Finding a crystal with a wanted maximum zone-centre phonon frequency without LO shift among crystals that contain tantalum

The question here is which of 11 crystals that contain tantalum has a maximum zone-centre phonon frequency without LO shift of 386.5 cm⁻¹, within 10.0 cm⁻¹. The maximum zone-centre phonon frequency without LO shift is calculated one candidate at a time with PET-MAD-S 1.6 in UPET.

For each candidate, the mean nearest-neighbour distance has been calculated before, and the values are given in the table below.

```
candidate    structure  mean nearest-neighbour distance (Å)
Ta3C2         P6_3/mmc                                2.164
TiTa2CN2          Amm2                                2.059
Ta4Nb4As3P5         Pm                                2.543
TaVC              P3m1                                2.087
TaNbN           P4/nmm                                2.226
Ta2NbCN2          Amm2                                2.102
Ta6CN5            P2/m                                2.160
TaNb3Sb4          Pmm2                                2.799
Hf3TaC4         P4/mmm                                2.273
ZrTiTa4Si12         P2                                2.549
TaNb2CN2          P3m1                                2.227
```

For crystals that contain tantalum, previous calculations suggest that a larger mean nearest-neighbour distance usually goes together with a smaller value of the maximum zone-centre phonon frequency without LO shift. The search made use of this trend.

Starting with TaNb3Sb4, the maximum zone-centre phonon frequency without LO shift comes out as 239.2 cm⁻¹. The result lies below the target, so ZrTiTa4Si12 is tried next, as its mean nearest-neighbour distance is smaller (2.549 Å). It gives 390.7 cm⁻¹. With this value inside the tolerance, this crystal is the one that was looked for.